The band gap of crystals that contain germanium and the search for a prescribed value

It is asked which of 8 crystals that contain germanium has a band gap of 0.882 eV, within 0.200 eV. The band gap is calculated with PBE+D3(BJ) in ABINIT 10.8.3 for one candidate at a time. All calculations were performed on structures that had been relaxed with PBEsol beforehand.

Values of the mean atomic mass, known beforehand for every candidate, are collected in the following table.

```
candidate          mean atomic mass (u)
CsNaGeCl6 (F-43m)                 49.03
SiGeO4 (P6_3)                     27.45
SiGe3O8 (Cmmm)                    31.16
GeSiC2 (R3m)                      31.18
CsNaGeBr6 (F-43m)                 78.66
MgGeN2 (P3m1)                     31.24
Si2GeN4 (Cc)                      26.40
Si5GeN8 (Pm)                      23.22
```

For crystals that contain germanium, a higher mean atomic mass has mostly been found to go with a smaller band gap in earlier results, and the choice of the next candidate is guided accordingly.

1. As the first candidate, Si2GeN4 is taken. Its band gap comes out as 3.310 eV.
2. This result is too high, so a crystal with a higher mean atomic mass is taken next: CsNaGeCl6, with a mean atomic mass of 49.03 u. It gives 1.535 eV.
3. To lower the result, a crystal with a higher mean atomic mass is required, and CsNaGeBr6, with 78.66 u, is selected. It gives 0.251 eV.

The search closes without a crystal being identified. From the values computed so far and from the guiding rule, a mean atomic mass between 49.03 u and 78.66 u is indicated for the sought crystal. No candidate that remains untried lies within this range. The nearest value, 0.251 eV, was found for CsNaGeBr6.